### The volume per atom of MnAlCoSi (F-43m) as a function of share of Co replaced by Ni

The question here is which share of Co replaced by Ni gives MnAlCoSi (F-43m) a volume per atom of 11.220 Å³, within 0.007 Å³, and we settled it with PET-OMat-S calculations in UPET 0.3.1. Calculations are available only at 0, 25, 50, 75 and 100 %, so the answer is limited to these settings.

The search began at 25 %, where the value is 11.200 Å³.
As the result is too low and the direction is not yet known, a second run at 0 % followed, giving 11.174 Å³.
By a linear estimate from the last two results the target lies near 44 %, so the next run was at 50 %, the closest available, giving 11.237 Å³.
The neighbouring settings 25 % and 50 % bracket the target of 11.220 Å³, but both results fall outside the tolerance, and the search stops without a match. The nearest result is 11.237 Å³ at 50 %. Joining the two results by a straight line gives about 39 % for the target.